# Searching among crystals that contain germanium for a particular Debye temperature

Which of 13 crystals that contain germanium has a Debye temperature of 469.1 K, within 10.0 K? I calculated the Debye temperature with r2SCAN+rVV10 in VASP 6.6.1, one candidate at a time. For each candidate, the mean nearest-neighbour distance is known from earlier calculations. Here are the values.

| candidate | structure | mean nearest-neighbour distance (Å) |
|---|---|---|
| GeC | zinc blende | 1.98 |
| ZrGeO4 | I-4m2 | 1.93 |
| Si5Ge2C | P-42m | 2.14 |
| Si5Ge3 | P-43m | 2.37 |
| SiGe7 | P-43m | 2.43 |
| SiGeSn2 | P-4m2 | 2.62 |
| Ni3Ge | Cu3Au type | 2.49 |
| SiGe3 | P-4m2 | 2.42 |
| ZrGeN2 | R-3m | 2.29 |
| Si3Ge | P-4m2 | 2.37 |
| Ge3Te2Se | P3m1 | 2.76 |
| GeSnN2 | R-3m | 2.29 |
| SiGe | zinc blende | 2.40 |

In earlier results for crystals that contain germanium, a larger mean nearest-neighbour distance is mostly paired with a lower Debye temperature. I used that pattern to decide which candidate to try.

I began with Si5Ge3 and got 506.3 K.

Since the value is too high, I chose SiGe7, with a mean nearest-neighbour distance of 2.43 Å, which is larger. The result is 396.5 K.

A straight line through the last two results puts the target at a mean nearest-neighbour distance of about 2.39 Å. Of the remaining candidates, SiGe comes nearest (2.40 Å), and it gives 477.3 K.

That value is what I was looking for, so the search ends with this crystal.